Screening crystals that contain silicon by band gap

The question now is which of 13 crystals that contain silicon has a band gap of 4.25 eV, to within 0.20 eV. I calculate the band gap with RPBE+D3 in VASP 6.6.1, one candidate at a time. The crystal structures had been relaxed beforehand with a different method, PBEsol. The table below lists the mean atomic mass of each candidate, which is already known.

```
candidate          mean atomic mass (u)
Si3As4 (P31c)                     54.85
Mg4Si2GeSnN8 (P1)                 28.55
SiO2 (rutile)                     20.03
SiC (P6_3mc)                      20.05
In2SiGeO7 (Cm)                    40.21
BaSi2 (P-3m1)                     64.50
Si3P4 (P31c)                      29.74
Si3GeC2 (Imm2)                    30.15
Si3Sb4 (P31c)                     81.61
Mg2SiGeN4 (Pc)                    25.67
Si3Ge3N8 (C2)                     29.59
Si3N4 (P31c)                      20.04
Lu2Al2SiGe (Imm2)                 84.10
```

Within crystals that contain silicon, earlier results point to a trend: the mean atomic mass and the band gap mostly move in opposite directions. I choose the next candidate with this in mind.

My first choice is Si3Sb4, with a result of 0.00 eV.

Too low, then. I move to Si3GeC2, whose mean atomic mass is lower at 30.15 u, and get 0.00 eV.

That is too low, so I turn to a crystal with a lower mean atomic mass: Si3N4 (P31c), at 20.04 u. It gives 4.77 eV.

Drawing a straight line through the two latest points, I expect the target at a mean atomic mass of about 21.14 u. I take SiC, at 20.05 u, the nearest one left, and obtain 2.24 eV.

So the search finds nothing. My results, read together with the rule behind the search, put the wanted mean atomic mass between 20.04 u and 20.05 u, yet I have no untried candidate in that range. For reference, the closest value was the one for Si3N4 (P31c), 4.77 eV.